The aim is to find the biaxial strain in the (110) plane at which Zr2SiGeO8 (I-4) has a volume per atom of 10.25 Å³, to within 0.03 Å³. Each trial setting is calculated with PBEsol using SIESTA. Runs are available at -1.5, 0, +1.5 and +3 % and at no other settings.

Starting at +1.5 %, we get a result of 10.32 Å³. The value obtained so far is too high. Since stretching a crystal usually gives it more volume, the next run uses 0 %, which gives 10.15 Å³. The target of 10.25 Å³ is bracketed by the results of the adjacent settings 0 % and +1.5 %, and neither result lies within the tolerance. This ends the search without a match. The best available is +1.5 %, with 10.32 Å³, while a straight line between the two results gives about +0.9 % as the setting that would reach the target.